This page tracks a search among 17 crystals of space group P-62m that contain germanium. The goal is a longitudinal speed of sound of 3.90 km/s, give or take 0.10 km/s. Candidates are calculated one by one with MACE-MPA-0 in MACE 0.3.16.

For all candidates, the mean atomic mass is known in advance:

\begin{tabular}{lr}
\hline
candidate & mean atomic mass (u) \\
\hline
Sc10Si3Ge3 & 47 \\
Ru6Si2Ge & 82 \\
GaFe6Ge2 & 61 \\
Ni6SiGe2 & 58 \\
TiNiGe & 60 \\
Pd6Si2Ge & 85 \\
Ti6SiGe2 & 51 \\
TiNbGe & 71 \\
Pd6SiGe2 & 90 \\
Fe6Ge2C & 55 \\
NiPdGe & 79 \\
CoMoGe & 76 \\
Pt6SiGe2 & 149 \\
Fe6Ge2B & 55 \\
Ti3V3Si2Ge & 47 \\
Ti3Ir3Si2Ge & 94 \\
Ti3Co3SiGe2 & 55 \\
\hline
\end{tabular}

Earlier results for crystals of space group P-62m that contain germanium show a trend. Those with a higher mean atomic mass mostly have a lower longitudinal speed of sound. We use this to guide the choice.

Candidate 1 is TiNiGe. It gives 6.05 km/s.

Above target. The next choice is Pt6SiGe2, with a higher mean atomic mass of 149 u. Its result is 3.90 km/s.

This crystal matches the target within the tolerance. The search is done.